## Finding the pressure that gives WMoO6 (Imma) a chosen lattice parameter b

At what pressure does the lattice parameter b of WMoO6 (Imma) come to 7.485 Å, give or take 0.002 Å? This search answers the question with rev-vdW-DF2 calculations run in CP2K 2026.2. Runs are available at 0, 1.5, 3 and 4.5 GPa and at no other settings.

At 0 GPa, the starting point, the calculation yields 7.499 Å.

The value obtained so far is too high. Since pressure usually shortens the lattice parameters, the next run uses 1.5 GPa, which gives 7.486 Å. That is within the tolerance, and the search stops here, after two runs in total.